Here I looked for the share of Co replaced by Ni that gives Al2Co (antifluorite) a density of states near the Fermi level of 0.561 states/eV per atom, allowing a deviation of 0.007 states/eV per atom. All runs used r2SCAN in VASP. Since the calculations can only be done at 0, 25, 50, 75 and 100 %, the question really comes down to which of these settings gets closest.

The first run, at 50 %, gives 0.530 states/eV per atom.

Since the result falls short and one run says nothing about the direction, the next step is simply a test at 25 %. That gives 0.556 states/eV per atom. That is within the tolerance, so the search stops here.